Search over strain along [100] under uniaxial stress for a set minimum direct gap in Ba2SrTi3O9 (Amm2)

For Ba2SrTi3O9 (Amm2), the question is which strain along [100] under uniaxial stress gives a minimum direct gap of 2.936 eV, to within 0.010 eV. It is answered with r2SCAN calculations in GPAW 26.7.0. Calculations are restricted to -2.25, -1.5, -0.75 and 0 %, with no values in between.

At 0 %, the first result is 2.787 eV. An extreme setting was tried first and gave too low a value. The remaining options all lie on one side, so −0.75 % comes next: 2.853 eV. Drawing a straight line through the last two results gives about −1.69 %, so the next run is at −1.5 %, the nearest setting. It gives 2.937 eV. That meets the target of 2.936 eV within the tolerance, and the search stops after three runs.